Selecting from point defects in crystals that contain boron by maximum gap near the Fermi level

This search covers 9 point defects in crystals that contain boron, and the aim is a maximum gap near the Fermi level of 4.3 eV within 0.2 eV. Candidates are calculated one by one with LDA in VASP 6.6.1. From earlier calculations, the changes in volume per atom of the candidates are as follows.

| candidate | crystal structure | defect | change in volume (%) |
|---|---|---|---|
| BN | wurtzite | C-doped, cell of 36 atoms | 0.795 |
| AlGaB2N4 | P3m1 | C-doped, cell of 32 atoms | 0.421 |
| CsZnBP2O8 | P-1 | As-doped, cell of 26 atoms | 1.917 |
| InB2N3 | P6_3/mcm | Si-doped, cell of 36 atoms | 0.767 |
| B2PN | R3m | Ge-doped, cell of 28 atoms | 0.641 |
| NbBO4 | I4_1/amd | Sn-doped, cell of 36 atoms | 1.236 |
| AlB5N6 | Cm | P-doped, cell of 48 atoms | 3.439 |
| B3SbAs2 | P3m1 | Si-doped, cell of 24 atoms | −0.671 |
| AlBAs2 | R3m | S-doped, cell of 28 atoms | −1.963 |

For point defects in crystals that contain boron, earlier results point to a link: a larger change in volume per atom usually comes with a larger maximum gap near the Fermi level. The search uses this as a guide.

The search opens with Sn-doped NbBO4, which gives 2.9 eV.

With the result too low, As-doped CsZnBP2O8 is chosen for its larger change in volume per atom of 1.917 %. It yields 4.4 eV.

That value lies close enough to 4.3 eV, and this crystal ends the search after two runs.